For GaSb (zinc blende), the question was which share of Sb replaced by As would bring the mean nearest-neighbour distance to 2.647 Å, within 0.009 Å. Runs with PBEsol in GPAW were made to settle it. The available settings were 0, 25, 50, 75 and 100 %, and no calculations were made between or beyond them.

A first run was made at 75 %. It gave 2.499 Å. The value was too low. Since one run could not tell us the direction, we tried 25 % next and obtained 2.559 Å. The result had moved towards the target without reaching it, so 0 % was tried next, with 2.647 Å as the result. At 0 %, the value of 2.647 Å met the target, and three runs had been needed in all.